Which of 10 sheets that contain platinum has a band gap of 0.745 eV, within 0.050 eV? We calculate the band gap for one candidate at a time with PBE+D3(BJ) in VASP 6.6.1. The table below summarizes what earlier calculations give for the mean nearest-neighbour distance of each candidate.

```
candidate                  form  mean nearest-neighbour distance (Å)
Pt2TeS                 2 layers                                2.468
PtSiTeSe2S         single layer                                2.433
Zr2PtSnS8              2 layers                                2.466
HfPt3Se8           single layer                                2.536
HfPtTeSe3          single layer                                2.589
PtS2        parallel, S over Pt                                2.388
Pt2SnSe3S3             2 layers                                2.450
PtSeS        parallel, S over S                                2.445
Pt3SnSe6S2             2 layers                                2.482
HfPt3Se5S3         single layer                                2.466
```

For sheets that contain platinum, a larger mean nearest-neighbour distance has mostly gone along with a smaller band gap in earlier results. That trend guides which candidate to try.

The search opens with HfPt3Se5S3, and its band gap is 0.501 eV.

The value falls short, so we move to PtSeS, with a smaller mean nearest-neighbour distance of 2.445 Å, and obtain 0.381 eV.

Here the trend fails: PtSeS lands further from the target, so factors other than the mean nearest-neighbour distance must play a part. The search goes on. With the result below the target, we try PtS2, whose mean nearest-neighbour distance of 2.388 Å is smaller. Its result is 1.191 eV.

A linear estimate from the last two results points to a mean nearest-neighbour distance near 2.419 Å. The nearest remaining candidate is PtSiTeSe2S, at 2.433 Å, which yields 0.705 eV.

The result of 0.705 eV for PtSiTeSe2S is close enough to 0.745 eV, so we stop here after four runs.